Tuning the band gap of ZnBeTe2 (P-4m2) by biaxial strain in the (001) plane

For ZnBeTe2 (P-4m2), the biaxial strain in the (001) plane is sought at which the band gap equals 1.663 eV within a tolerance of 0.020 eV. The calculations use WC in GPAW 26.7.0 with local orbitals. All calculations use structures relaxed beforehand with PBEsol. At settings other than -1.5, -0.75, 0, +0.75 and +1.5 %, no runs could be done.

Starting at 0 %, one obtains 1.736 eV. The result exceeds the target, and one run alone does not show which way the setting should change. A second run at +1.5 % gives 1.892 eV. A linear estimate from the last two results places the target near −0.70 %. The run is made at −0.75 %, the closest available setting, and yields 1.657 eV. With this value the tolerance is met, and the search is complete.